# A worked search: formation energy across crystals that contain tellurium

Here we search among crystals. There are 12 crystals that contain tellurium to choose from. We want a formation energy of -0.2392 eV/atom (within 0.0300 eV/atom). Each calculation uses SIESTA with LDA and covers one candidate.

The table below lists the mean atomic mass of each candidate. These values are already known.

| candidate | mean atomic mass (u) |
|---|---|
| W3MoTe4S4 (Pm) | 107.2 |
| ReTe2 (CdI2 type) | 147.1 |
| GeSb4Te7 (P-3m1) | 121.1 |
| TiSnTe4 (P3m1) | 112.8 |
| MoTe2 (P2_1/m) | 117.0 |
| ZrTiTe4 (P2/m) | 108.2 |
| Al2TeSe (R3m) | 65.1 |
| PdWTe4 (P-3m1) | 133.4 |
| Mg6HgTe7 (R3m) | 88.5 |
| Ca2TeSe (P-6m2) | 71.7 |
| Mg2ZnCd3Te2Se4 (Cm) | 85.2 |
| Zn2TeSe (P3m1) | 84.3 |

Among crystals that contain tellurium, a higher mean atomic mass mostly goes with a higher formation energy. This guides our choice.

First up: PdWTe4. We get a formation energy of 0.0456 eV/atom. Since the value exceeds the target, the next candidate should have a lower mean atomic mass. This is GeSb4Te7, at 121.1 u, which yields -0.1292 eV/atom. From a straight line through the last two results, we expect the target near a mean atomic mass of 113.4 u. Among those left, TiSnTe4 is nearest, with 112.8 u. There we get -0.3601 eV/atom. Fit a straight line to the last two points. The target falls at a mean atomic mass of roughly 117.1 u. We pick MoTe2 (117.0 u), the nearest one left. We get -0.2228 eV/atom. That is our crystal. In total we made four runs.